The task is to find the pressure that puts the density of LiAl (Fd-3m) at 2.140 g/cm³, with a tolerance of 0.020 g/cm³. We calculate with PBEsol, using the unnamed code. The available settings are 0, 5, 10, 15 and 20 GPa. There are no runs at any other setting.

First run, at 10 GPa: 2.074 g/cm³. Current value: too low. The physics says that pressure raises the density, so the next setting is 20 GPa, and it yields 2.289 g/cm³.

A straight line through the last two runs reaches the target at about 13.1 GPa. The nearest available setting is 15 GPa, which gives 2.187 g/cm³. Between 10 GPa and 15 GPa there is no further setting, and the target of 2.140 g/cm³ lies between their results. Neither is close enough. The nearest is 15 GPa with 2.187 g/cm³, and a straight line through the two results crosses 2.140 g/cm³ at about 12.9 GPa.